## Target mean nearest-neighbour distance of VWN2 (Imm2): search over thickness of a film with (100) faces

At which thickness of a film with (100) faces does the mean nearest-neighbour distance of VWN2 (Imm2) reach 2.0340 Å, within 0.0020 Å? Calculations with MACE-MPA-0 in MACE 0.3.16 answer this. Calculations can be run at 4.2, 5.7, 7.1 and 8.5 Å only.

First run at 5.7 Å: 1.9915 Å. The result lies below the target, and a single run gives no direction. The run at 4.2 Å gives 1.9909 Å. Moving the other way, to 8.5 Å, gives 2.0411 Å. The target lies between the results at 5.7 Å and 8.5 Å, so 7.1 Å is next. It gives 2.0353 Å. This is within the tolerance. The search is complete after four runs.